The question is which of 11 crystals of the Cu3Au type has a lattice parameter a of 4.1635 Å, within 0.0300 Å. The lattice parameter a is calculated with r2SCAN+rVV10 in VASP, one candidate at a time.

Known values of mean atomic mass for the candidates are as follows.

| candidate | mean atomic mass (u) |
|---|---|
| MnNi3 | 57.8 |
| Ti3Ag | 62.9 |
| Ag3Pd | 107.5 |
| Ni3Sn | 73.7 |
| InAu3 | 176.4 |
| Al3Pb | 72.0 |
| Ni3Si | 51.0 |
| HfZn3 | 93.7 |
| Ni3Ge | 62.2 |
| HgPd3 | 130.0 |
| MgAg3 | 87.0 |

Earlier results for crystals of the Cu3Au type show that those with a higher mean atomic mass mostly have a larger lattice parameter a, and this guides the choice of candidates. The search opens with Ti3Ag, at 4.0672 Å. The next candidate, Ni3Sn, has a higher mean atomic mass of 73.7 u, chosen because the last result was too low. Its result is 3.6808 Å. Against the rule of thumb, the value for Ni3Sn is further from the target than before. The mean atomic mass is therefore not all that counts, and further candidates follow. With the result below the target, the search moves to a higher mean atomic mass and takes Ag3Pd (107.5 u), which gives 4.0322 Å. From a linear estimate, the target should correspond to a mean atomic mass of about 120.1 u. Next is HgPd3, whose mean atomic mass of 130.0 u is nearest to that, giving 4.0016 Å. Contrary to the rule of thumb, HgPd3 takes the value further from the target, which shows that the mean atomic mass alone does not decide it. The search goes on. Since the result falls short of the target, the next choice is InAu3, whose mean atomic mass of 176.4 u is higher. It yields 4.1760 Å. This crystal meets the target of 4.1635 Å, so the search ends after five runs.